**The bulk modulus of crystals of three elements: picking a crystal that meets a target**

Here is a search problem. Which of these 12 crystals of three elements has a bulk modulus of 182.62 GPa to within 7.00 GPa? We answer it with MACE at the MACE-MPA-0+D3(BJ) level, one candidate after another.

We start from the mean nearest-neighbour distance of the candidates, which earlier calculations provide:

| candidate | structure | mean nearest-neighbour distance (Å) |
|---|---|---|
| HfSeS | P3m1 | 2.574 |
| Hf4SeS7 | P3m1 | 2.544 |
| Sc3GaN4 | Cmmm | 2.191 |
| Zr5SeS9 | P3m1 | 2.569 |
| GaAlP2 | P3m1 | 2.362 |
| SiBiTe3 | P-31m | 2.607 |
| MgGeO3 | Pnma | 1.930 |
| LuTaO4 | Immm | 2.004 |
| Li4I3Cl | P3m1 | 2.578 |
| SiCO4 | F-43m | 1.409 |
| B6PN5 | P-6m2 | 1.531 |
| MgZnO2 | Pmn2_1 | 1.973 |

This trend holds for crystals of three elements in earlier results: a larger mean nearest-neighbour distance mostly comes with a lower bulk modulus. It helps us decide which candidate to try.

Our first calculation is for B6PN5, and it gives a bulk modulus of 155.55 GPa.

Being below the target, the result points to a smaller mean nearest-neighbour distance. For SiCO4 (mean nearest-neighbour distance 1.409 Å), the calculation gave 186.00 GPa.

So this crystal is the one we were looking for.